## Matching a prescribed band gap within a set of crystals of space group R3 that contain oxygen

Among 16 crystals of space group R3 that contain oxygen, we search for one with a band gap of 4.2 eV within 0.2 eV. Candidates are computed one by one using PBE in VASP.

As a starting point, the table below gives the formation energy of each candidate from earlier calculations.

| candidate | formation energy (eV/atom) |
|---|---|
| ZnCuSn2O6 | -1.2935 |
| LaRuBi2O6 | -1.5389 |
| VMnCrAlO6 | -2.1937 |
| Li2ZrWO6 | -2.5814 |
| Al3In3WO12 | -2.1502 |
| AlCuSn2O6 | -1.6327 |
| LuAlBi2O6 | -2.1441 |
| Co3PO4F3 | -1.4558 |
| ScGa2BiO6 | -2.0279 |
| Ti2GaCuO6 | -2.2742 |
| MnFeBi2O6 | -1.3311 |
| Al2GeSnO6 | -2.0450 |
| Sc2Al3GaIn2O12 | -2.5810 |
| AlNi2SbO6 | -1.5042 |
| Sc2FeRuO6 | -2.2312 |
| LuScAl2O6 | -3.2455 |

Among crystals of space group R3 that contain oxygen, a higher formation energy has mostly gone with a smaller band gap in earlier results. The choice of candidates follows this trend.

The first candidate, ZnCuSn2O6, gives a band gap of 0.0 eV.

A lower formation energy is needed, and Li2ZrWO6 (-2.5814 eV/atom) is calculated next, returning 3.1 eV.

A straight line through the last two results puts the target at a formation energy of about -3.0384 eV/atom. Closest among those left is LuScAl2O6 (-3.2455 eV/atom), which gives 4.7 eV.

The search concluded without a match. Based on the results obtained and the rule guiding the selection, the desired crystal should have a formation energy between -3.2455 eV/atom and -2.5814 eV/atom, yet none of the remaining untried candidates falls within this range. The closest computed value, 4.7 eV, was found for LuScAl2O6.